## Finding the pressure at which Rb2KNb3O9 (P3m1) reaches a target lattice parameter a

The aim is to find the pressure at which the lattice parameter a of Rb2KNb3O9 (P3m1) equals 5.64 Å to within 0.01 Å. I use PET-OMat-S+D3(BJ) calculations carried out with UPET. For this question I was limited to 0, 3, 6 and 12 GPa.

A first calculation at 0 GPa results in 5.78 Å. At this point my result was too high. It is known that pressure usually shortens the lattice parameters, so the next setting I chose was 6 GPa, and it yielded 5.69 Å.

A linear estimate from the last two points gives about 9.3 GPa. I therefore run at 12 GPa, the nearest available setting, and get 5.63 Å. With 5.63 Å at 12 GPa, the target of 5.64 Å is reached after three runs.

For completeness, I list every run in the sequence in which it was carried out.

```
pressure (GPa)  a (Å)
0                5.78
6                5.69
12               5.63
```